We search for the strain along [110] under uniaxial stress that brings the mean nearest-neighbour distance of Cs2SnPbCl6 (P4/m) to 2.9201 Å within 0.0010 Å, using PBEsol in GPAW 26.7.0. We can run calculations only at -3, -2, -1 and 0 %.

Starting at 0 %, the result is 2.9326 Å. The current result is too high, and stretching a crystal usually moves its atoms apart. The search therefore tries −1 % next and obtains 2.9268 Å. A straight line through the last two runs reaches the target at about −2.2 %. The nearest available setting is −2 %, which gives 2.9197 Å. The result lies within the tolerance, which ends the search after three runs.

The table below lists every run described above, in the order we made them.

| strain (%) | mean nearest-neighbour distance (Å) |
|---|---|
| 0 | 2.9326 |
| −1 | 2.9268 |
| −2 | 2.9197 |